## The maximum atomic spin moment of Mn2TeSe (P-6m2) as a function of biaxial strain in the (0001) plane

At what biaxial strain in the (0001) plane does Mn2TeSe (P-6m2) attain a maximum atomic spin moment of 3.930 μB, to within 0.005 μB? Calculations with PBE in VASP are used to answer this. Within this study, a crystal can be evaluated at -2.4, -1.2, 0, +1.2 and +2.4 % only.

The search begins at 0 %, where the result is 3.992 μB. The value is too high. Since one run alone does not indicate the direction, a further calculation is performed at -1.2 %. It yields 3.963 μB. A linear estimate from the last two runs places the target near -2.6 %. The closest setting available is -2.4 %, which yields 3.929 μB. The target of 3.930 μB is thereby met within the tolerance, and the search stops here.